Question: which strain along [001] under uniaxial stress gives NaBiO2 (C2/c) a density of 7.073 g/cm³, to within 0.005 g/cm³? Runs with CP2K 2026.2 at the PBE+D4 level settle it. No setting other than -1.5, -0.75, 0, +0.75 and +1.5 % can be run.

First result: 7.097 g/cm³, at 0 %. The current value is too high. Stretching a crystal usually lowers its density, so +1.5 % is the next choice, and it gives 7.051 g/cm³.

A linear estimate from the last two runs puts the target at about +0.78 %, so we run the closest setting, +0.75 %, and get 7.075 g/cm³. The result is within tolerance, which ends the search after three runs.